Among 13 crystals of three elements, the search looks for a band gap of 1.5 eV, within 0.2 eV. Each candidate is calculated in turn with mBJ in VASP. The geometries come from an earlier relaxation with PBE. Each candidate's mean atomic mass is known beforehand, as listed below.

```
candidate  structure  mean atomic mass (u)
HfSiC2        P6_3mc                 57.65
Ge2SiN4           Cc                 32.77
LiTaO3          C2/c                 47.18
La4P3N         Pm-3m                 82.82
SiGeO4            C2                 27.45
YAlO3       P6_3/mmc                 32.78
Pb2TeSe        P-4m2                155.24
InBiF4          P2_1                 66.63
Al3InP4          R3m                 39.96
Mg3ZnO4        P-6m2                 25.29
LuNbO4         P-4m2                 55.31
TiSi2O6           C2                 22.23
Cs2Pd3Se4       Fmmm                100.11
```

Guide for crystals of three elements, from earlier results: a higher mean atomic mass mostly comes with a smaller band gap. The search starts with Al3InP4, which gives 1.9 eV. Above the target. A higher mean atomic mass is tried with LiTaO3 (47.18 u), which gives 5.6 eV. For LiTaO3, the result moved away from the target. Mean atomic mass does not tell the whole story, so the search continues. We need a lower value and therefore a higher mean atomic mass. The next candidate, Cs2Pd3Se4 (100.11 u), yields 1.5 eV. With this result the search is complete: this crystal meets 1.5 eV.